The question here is which of 10 crystals of three elements has a minimum direct gap of 1.008 eV, within 0.100 eV. The minimum direct gap is calculated with r2SCAN+D3(BJ)-ATM in the unnamed code, for one candidate at a time. Before these calculations were made, the structures had been relaxed with a different method, PBEsol.

For guidance we have the mean atomic mass of each candidate, which is known in advance and given in the following table.

```
candidate  structure  mean atomic mass (u)
AlBi3O6         Imm2                    75
Mg5SnO6           Cm                    28
ScInN2            Cm                    47
Ti3CO8           R3m                    24
Mg5ZnO6           Cm                    24
Cs2SnI6        Fm-3m                   127
K5Ba2Sb3      I4/mmm                    84
Sn3CO8           R3m                    41
MgSiN2        Pna2_1                    20
Y3AlO6            Cm                    39
```

Earlier results for crystals of three elements show that those with a higher mean atomic mass mostly have a smaller minimum direct gap. This guides the choice among the candidates. A first calculation, for MgSiN2, gives 5.140 eV. As the last result is too high, we move to Cs2SnI6, whose mean atomic mass is higher at 127 u, and obtain 0.228 eV. Since the result falls short of the target, we turn to a lower mean atomic mass and take AlBi3O6, with 75 u, which gives 2.012 eV. The value is above the target, and the next candidate is therefore K5Ba2Sb3, whose mean atomic mass of 84 u is higher. Its result is 0.976 eV. This is the crystal that was sought, and the search ends here.